Among 11 crystals that contain aluminium, we search for one whose mean nearest-neighbour distance equals 2.2857 Å to within 0.0400 Å. Each candidate is calculated in turn with SevenNet-l3i5 in SevenNet.

The known mean atomic mass of each candidate is shown below.

\begin{tabular}{lrr}
\hline
candidate & structure & mean atomic mass (u) \\
\hline
ScAl3O6 & P-3m1 & 22.2 \\
Ti2Al5Cu2Rh5 & P4mm & 62.3 \\
TiAl2Mo3C2 & P3m1 & 51.7 \\
AlGa3Ag4S8 & C2 & 57.8 \\
LaAl2Pb2 & P-3m1 & 121.5 \\
AlGaSbP & R3m & 62.4 \\
Al2GaSb3 & P3m1 & 81.5 \\
AlIn6Sb7 & R3 & 112.0 \\
ScAl2InO6 & P2\_1/c & 31.0 \\
GaAlAs2 & R3m & 61.6 \\
Nb3AlC2 & P6\_3/mmc & 55.0 \\
\hline
\end{tabular}

The choice of candidates is guided by earlier results for crystals that contain aluminium, in which a higher mean atomic mass usually came with a larger mean nearest-neighbour distance.

1. The search starts with LaAl2Pb2, whose mean nearest-neighbour distance is found to be 2.9502 Å.
2. This is too high, so a crystal with a lower mean atomic mass is chosen next: AlGaSbP, with a mean atomic mass of 62.4 u. It gives 2.4655 Å.
3. Drawing a straight line through the two most recent results, the target corresponds to a mean atomic mass of roughly 40.5 u. Of the candidates left, ScAl2InO6 (31.0 u) is nearest, and its result is 1.8492 Å.
4. From a linear estimate based on the last two results, the target should lie at a mean atomic mass near 53.2 u. The nearest remaining candidate, TiAl2Mo3C2 at 51.7 u, gives 2.2786 Å.

This meets the target: TiAl2Mo3C2 has a value of 2.2786 Å, and the search is complete after four runs.